# Screening films that contain copper for a given electron affinity

Target: an electron affinity of 4.507 eV, within 0.050 eV, among 12 films that contain copper. Candidates are computed one by one using LDA in GPAW 26.7.0. Structures were relaxed beforehand with PBE.

Each candidate's band gap, from earlier calculations:

| candidate | crystal structure | film | band gap (eV) |
|---|---|---|---|
| CuInS2(110) | I-42d | 9.9 Å | 0.529 |
| Cu2HgI4(101) | I-42m | 16.7 Å | 0.774 |
| Cu6Ag2SeO3(0001) | – | 12 Å, Se at the surface | 0.897 |
| CuSi2P3(11-20) | P3m1 | 3.8 Å | 0.819 |
| CuAgBr2(11-20) | P3m1 | 4.2 Å | 1.292 |
| InCuSe2(110) | I-42d | 4.1 Å | 1.113 |
| GaCuSe2(110) | I-42d | 4.0 Å | 1.739 |
| CuCl(11-20) | wurtzite | 3.8 Å | 1.552 |
| CuAgAs2S2(100) | Pmn2_1 | 3.9 Å | 0.269 |
| GaCuS2(110) | I-42d | 5.7 Å | 1.078 |
| Cu3AgO2(0001) | – | 12 Å, O at the surface | 0.790 |
| AlCuSe2(110) | I-42d | 10.0 Å | 1.220 |

Earlier results for films that contain copper show that those with a larger band gap mostly have a smaller electron affinity, which guides the choice.

For CuInS2(110), the first candidate, the result is 4.863 eV. Above the target, hence Cu6Ag2SeO3(0001) next, whose band gap of 0.897 eV is larger. Result: 4.368 eV. The last two results, joined by a straight line, suggest a band gap of roughly 0.794 eV. The remaining candidate nearest to it, Cu3AgO2(0001) at 0.790 eV, yields 4.956 eV. From a straight line through the last two points, the band gap should be near 0.872 eV. We choose CuSi2P3(11-20), with 0.819 eV, and obtain 4.517 eV. The target, 4.507 eV, is met within tolerance, so the search ends with this crystal after four runs.